Choosing the strain along [010] under uniaxial stress for a set uniaxial stress in Ta2VMoP4 (Pm)

This search looks for the strain along [010] under uniaxial stress that gives Ta2VMoP4 (Pm) a uniaxial stress of 1.68 GPa ± 0.40 GPa. The runs are made with PET-OMAD-S in UPET. Runs are possible only at -2, -1, +1 and +2 %.

At -1 %, the first calculation gives -1.84 GPa. So far the value is too low. It is known that more stretching needs more tensile stress. This points to +2 % as the next setting. The result is 3.60 GPa. A linear estimate from the last two runs puts the target at about +0.9 %. The closest setting on offer is +1 %. It gives 1.85 GPa. This is within the tolerance of the target. The search ends with three runs in total.